**Finding the share of S replaced by Se that gives HfSnS4 (single layer) a target mean nearest-neighbour distance**

This search asks at which share of S replaced by Se the mean nearest-neighbour distance of HfSnS4 (single layer) reaches 2.665 Å, within 0.010 Å. PBEsol calculations in SIESTA answer it. For this question, the data set offers runs at 0, 25, 50, 75 and 100 % and nowhere else.

The first run, at 25 %, gives 2.569 Å. The value lies below the target. A single run cannot tell the direction, so we try 75 % next and obtain 2.639 Å. A straight line through the last two runs reaches the target at about 94 %. The nearest available setting is 100 %, which gives 2.687 Å. No setting meets the target. The results at 75 % and 100 %, two neighbouring settings, bracket 2.665 Å, but neither lies within the tolerance. The closest is 100 %, with 2.687 Å, and a straight line between the two results reaches the target at about 89 %.